The minimum direct gap of Sr2ZrTiO6 (I4/m) should reach 2.763 eV, within 0.006 eV. The pressure needed for this is found from PBEsol calculations in Quantum ESPRESSO 7.5. Calculations are available only at the following settings: 0, 1.5, 3 and 6 GPa.

The run at 3 GPa comes first and gives 2.832 eV. The result lies above the target, and one run cannot show which way to move. The run at 6 GPa gives 2.894 eV.

Drawing a straight line through the last two results puts the target near -0.3 GPa. At 0 GPa, the nearest setting, the value is 2.766 eV. The target of 2.763 eV is thus met within the tolerance, and the search stops here.